Which of 14 crystals with the spinel structure has a refractive index of 1.935, to within 0.030? The refractive index is calculated for one candidate after another with PBEsol in VASP.

Earlier calculations already provide band gap for all candidates, summarised in this table.

```
candidate  band gap (eV)
Ge2SiN4            1.650
MgGa2O4            3.264
MgAl2O4            5.216
Mg2SiO4            4.930
Rb2MoO4            4.545
La2MgS4            1.548
Li2CdCl4           3.588
ZnAl2O4            3.966
Na2MoO4            4.429
MgIn2O4            1.902
Zn2SiO4            2.500
ZnAl2Se4           1.491
Na2WO4             4.936
MgSc2S4            1.454
```

For crystals with the spinel structure, earlier results indicate that refractive index mostly falls where band gap is larger. The search uses this to pick candidates.

The search begins with Na2MoO4, which gives 1.713. Too low. Next is MgGa2O4, whose band gap of 3.264 eV is smaller, with a result of 1.918. Here the result is within the tolerance around the target 1.935, so this is the crystal sought.